At which strain along the line at right angles to a shortest lattice vector under uniaxial stress does the mean nearest-neighbour distance of GaInS2 (single layer) reach 2.4312 Å, to within 0.0006 Å? Calculations with PBEsol in VASP answer this. No setting other than -1.5, 0, +1.5 and +3 % can be run.

First run at 0 %: the result is 2.4295 Å.

+1.5 % is tried next because the value so far is too low and stretching a crystal usually moves its atoms apart. The result is 2.4312 Å.

This is close enough, and the search ends.